Finding the biaxial strain in the (100) plane that gives HfNbC2 (P4/mmm) its target density

At which biaxial strain in the (100) plane does the density of HfNbC2 (P4/mmm) hit 10.297 g/cm³, within 0.020 g/cm³? We find out by running PBE calculations in SIESTA 5.4.2. The settings available for runs are -1.6, -0.8, 0, +0.8 and +1.6 %, and only those.

First up is +1.6 %, giving 10.058 g/cm³.

So far the result is too low. We know that stretching a crystal usually lowers its density, so that points to 0 % as the next setting. It gives 10.297 g/cm³. The search ends here, since this is within the tolerance. Total: two runs.